Selection among films that contain aluminium by ionisation energy

Among 10 films that contain aluminium, a crystal is sought whose ionisation energy is 5.09 eV ± 0.04 eV. Candidates are calculated one by one with PBE in GPAW. The atomic positions and cell shapes come from an earlier relaxation with r2SCAN.

The band gap of each candidate is known from earlier calculations and is listed below.

```
candidate         crystal structure                    film  band gap (eV)
AlSb(110)               zinc blende                  13.1 Å            0.7
AlGa2N3(100)                   Imm2                   7.9 Å            1.8
Al2GaSb2As(010)                Imm2                   6.4 Å            0.2
Al2SbAs(110)                      –  9 Å, As at the surface            0.9
AlGaIn2P4(010)                   Cm                  10.1 Å            1.2
AlGaInAs3(11-20)               P3m1                   6.2 Å            0.5
AlGa3P2N2(010)                   Cm                   8.8 Å            1.4
GaAlSb2(010)                 Pmc2_1                   7.5 Å            0.8
AlAgO2(010)                  Pna2_1                   6.9 Å            0.9
AlInSbP(11-20)                  R3m                   8.5 Å            1.1
```

For films that contain aluminium, earlier results indicate that the ionisation energy is mostly higher where the band gap is larger. The search uses this as a guide.

Starting with AlGa3P2N2(010), the calculated ionisation energy is 5.33 eV.

Too high. Next: AlInSbP(11-20), with a smaller band gap (1.1 eV). Result: 5.08 eV.

This crystal is the one sought, and the search ends after two runs.